A band gap of 3.52 eV, within 0.01 eV, is targeted for Si3SnO8 (C2) by varying the pressure. All runs were made in VASP with PBEsol. Apart from 0, 3, 6 and 9 GPa, no settings are accessible to the runs.

Starting at 9 GPa, the result is 3.23 eV.

A result that is too low at the edge of the range leaves only one direction open. Accordingly, 6 GPa was chosen next, giving 3.26 eV.

The last step went the right way but not far enough, so 3 GPa is tried next. It gives 3.36 eV.

From a straight line through the two most recent results, the target should be met near -1.8 GPa. The run was made at 0 GPa, the nearest possible setting, giving 3.52 eV.

With this, the tolerance is satisfied and the search was stopped.